Among 9 crystals with the fluorite structure, we looked for one with a minimum direct gap of 3.374 eV, within 0.100 eV. The minimum direct gap was calculated with PBEsol in FLEUR, candidate by candidate. The geometries came from an earlier relaxation with r2SCAN. We already had the mean atomic mass of all candidates. Here it is.

| candidate | mean atomic mass (u) |
|---|---|
| HfO2 | 70.2 |
| ZrO2 | 41.1 |
| SrI2 | 113.8 |
| CdF2 | 50.1 |
| SnO2 | 50.2 |
| CeO2 | 57.4 |
| CaCl2 | 37.0 |
| HgF2 | 79.5 |
| CaF2 | 26.0 |

The choice followed earlier results for crystals with the fluorite structure. In these, the minimum direct gap was mostly smaller where the mean atomic mass was higher. A first calculation on SrI2 gave a minimum direct gap of 3.067 eV. The value fell short, so we moved to a lower mean atomic mass. HgF2, at 79.5 u, gave 0.786 eV. The value for HgF2 went the wrong way. Mean atomic mass did not explain everything. We kept searching. With the result too low, ZrO2 follows, having a lower mean atomic mass of 41.1 u. It gives 3.707 eV. A straight line through the last two results put the target at a mean atomic mass of about 45.5 u. Of the crystals left, CdF2 came nearest, with 50.1 u. It gave 3.397 eV. The crystal matched the target. We stopped here.